Pressure as a control on the density of TiWO5 (I4mm)

The task was to find the pressure that brought the density of TiWO5 (I4mm) to 4.375 g/cm³, within 0.009 g/cm³. Calculations were done with LDA in VASP. Only the settings 0, 1.5, 3 and 6 GPa were accessible to the calculations.

Starting at 0 GPa, we obtained 4.327 g/cm³.

3 GPa came next and gave 4.420 g/cm³. It was chosen because the value had been too low and pressure raises the density.

From a straight line through the last two points, the target lay at about 1.5 GPa. The run at 1.5 GPa, the nearest setting, gave 4.374 g/cm³.

That met the target. The final setting was 1.5 GPa, giving 4.374 g/cm³, after three runs.